# Determination of the biaxial strain in the (100) plane yielding a specified mean nearest-neighbour distance for TaW3Si3Ge (Pmm2)

For TaW3Si3Ge (Pmm2), the biaxial strain in the (100) plane that brings the mean nearest-neighbour distance to 2.602 Å within 0.001 Å was sought through calculations with PET-OMAD-S in UPET. The settings available for the runs are limited to -2.4, -1.6, -0.8 and 0 %.

At -2.4 %, the first calculation yielded 2.594 Å. The result up to this point was too low. This, together with the fact that stretching a crystal usually moves its atoms apart, led to -1.6 % being calculated next, and 2.602 Å was obtained. With this, the target was reached to within the tolerance after two runs in total.